## Matching a wanted longitudinal speed of sound across crystals of space group Cmmm

Goal: a longitudinal speed of sound of 5.3 km/s, within 0.1 km/s, among 12 crystals of space group Cmmm. Candidates are calculated singly with SevenNet-l3i5 in SevenNet. The volume per atom of every candidate is already known from earlier calculations. The table lists these values.

\begin{tabular}{lr}
\hline
candidate & volume per atom (Å³) \\
\hline
TiMo & 16.10 \\
TaNbO4 & 12.18 \\
TaNb & 18.30 \\
NbMo3 & 16.40 \\
In4TeSeO4 & 16.68 \\
Pb4TeSe3 & 31.38 \\
TaW & 17.10 \\
Ba2SrNb3O9 & 14.13 \\
Sn4TeSe3 & 28.93 \\
KLiTa2O6 & 12.71 \\
Ir3RuO8 & 10.95 \\
AlCu2Ir & 13.40 \\
\hline
\end{tabular}

Guide for the search: in earlier results for crystals of space group Cmmm, a larger volume per atom mostly came with a lower longitudinal speed of sound.

1. First comes TaNb, whose longitudinal speed of sound is 4.0 km/s.
2. The result is too low. With a smaller volume per atom of 12.18 Å³, TaNbO4 is next and gives 6.4 km/s.
3. The linear estimate from the last two results places the target near a volume per atom of 14.99 Å³. The closest candidate left is Ba2SrNb3O9 (14.13 Å³), which yields 6.6 km/s.
4. For Ba2SrNb3O9, the result lies further from the target than before. This shows that the volume per atom does not determine everything. Since the value is too high, a larger volume per atom is looked for. TaW (17.10 Å³) is chosen and gives 4.3 km/s.
5. Joining the last two results by a straight line gives a volume per atom of about 15.81 Å³. Among those left, TiMo, at 16.10 Å³, is nearest. Its result is 5.3 km/s.

Its value matches the target of 5.3 km/s within the tolerance, so this is the crystal we were looking for.